Which strain along [100] under uniaxial stress gives CoNiPt2Ge4 (Pm) a volume per atom of 14.679 Å³, to within 0.004 Å³? We find out by calculating with r2SCAN in VASP 6.6.1. Here the calculations cover -1.6, -0.8, 0, +0.8 and +1.6 % and no other settings.

Running first at 0 %, we get 14.712 Å³. Right now we are too high. Here the physics helps: stretching a crystal usually gives it more volume. That points us to -1.6 %, which gives 14.678 Å³.

We are within the tolerance now, so we can stop. In total it takes two runs. Interpolating between our runs, exactly 14.679 Å³ lies at about -1.553 %.